The task is to find, among 12 films with (001) faces that contain oxygen, one whose electron affinity is 5.181 eV, within 0.100 eV. I calculate candidates one by one with PBEsol in VASP. The table below lists the band gap of each candidate from earlier calculations.

```
candidate       crystal structure                     film  band gap (eV)
NbAlO4(001)                  C2/m                    6.2 Å            3.7
AgO(001)                   I4_1/a                   11.5 Å            0.3
TaNO(001)                  P2_1/c                   10.2 Å            1.8
MoPbO4(001)                I4_1/a                    6.0 Å            3.0
Hf2Ti3O10(001)                  –   7 Å, Hf at the surface            2.0
MgGeO3(001)                  C2/c                    5.1 Å            2.8
Mg2Cd3O5(001)                   –  12 Å, Mg at the surface            0.6
ZnSi2SnO6(001)               C2/c                   10.2 Å            2.8
Ag2SeO4(001)                 Fddd                    9.4 Å            0.6
TeO2(001)                P4_32_12                    5.6 Å            1.1
CaTiO3(001)                  Pnma                    8.0 Å            2.2
LiAlO2(001)              P4_12_12                   14.1 Å            3.9
```

The choice follows a trend from earlier results for films with (001) faces that contain oxygen: a larger band gap mostly comes with a smaller electron affinity. For NbAlO4(001), the first candidate, the electron affinity comes out at 3.158 eV. Too low, so I move to a smaller band gap. TaNO(001) has 1.8 eV and comes out at 5.193 eV. This meets the target 5.181 eV within the tolerance, and the search ends with this crystal.